Using UPET with PET-OMat-S, we change the biaxial strain in the (001) plane for AlCo2CuO4 (C2/m) until its density lies within 0.010 g/cm³ of 5.442 g/cm³. Calculations are limited to the settings -2, -1, 0, +1 and +2 %.

The first run, at 0 %, gives 5.570 g/cm³.

The current result is too high. Because stretching a crystal usually lowers its density, the step goes to +1 %. It gives 5.509 g/cm³.

A straight line through the last two results points to roughly +2.1 %. We take +2 %, the nearest setting available, and get 5.448 g/cm³.

That meets the target 5.442 g/cm³ within the tolerance. Search complete after three runs.